# Finding the biaxial strain in the (010) plane that gives ZrHfSe4 (Pc) a chosen in-plane stress

Here we want to know what biaxial strain in the (010) plane brings the in-plane stress of ZrHfSe4 (Pc) to 2.50 GPa, within a tolerance of 0.30 GPa. Each step is a calculation with PET-OMat-S using UPET 0.3.1. You cannot pick any value you like here. Runs are possible at -2, -1, +1 and +2 %, and at no other settings.

At +1 %, the first run comes out at 1.34 GPa. So far the value is too low. Since more stretching needs more tensile stress, the next setting should lie on the side this points to, so we try +2 %. It gives 2.61 GPa. Since this lies within the tolerance, no further runs are needed. By interpolating between the runs, we estimate that exactly 2.50 GPa is reached at about +1.91 %.